This section seeks the isotropic strain that brings the band gap of NaF (rock salt) to 6.35 eV within 0.03 eV, using a series of PBEsol calculations in the unnamed plane-wave code. The set of settings at which calculations were possible is limited to -3, -2.5, -1.5, -1, -0.5, 0, +0.5, +1, +1.5, +2, +2.5 and +3 %.

The search begins at 0 %, where the value obtained is 6.20 eV. This falls below the target. A second calculation, at -2.5 %, is needed to determine the direction of change, and it gives 6.61 eV. Drawing a straight line through the two most recent results suggests about -0.91 %. The run is therefore made at -1 %, the nearest available setting, and yields 6.36 eV. The target is thus reached within the tolerance, and the search ends here.